The task is to find the biaxial strain in the (11-20) plane at which Al2AsP (R3m) has an electronic permittivity of 9.01, within 0.01, using PBEsol in VASP. Calculations are available only at the following settings: 0, +0.5, +1 and +1.5 %.

A first run is made at 0 %. It gives 8.91. A value that is too low at an extreme setting leaves one direction open. The search moves to +1 %, which gives 8.96. The last step went the right way but not far enough, so the next run is at +1.5 %. It gives 9.00. The value falls inside the tolerance around the target, 9.01, and the search ends.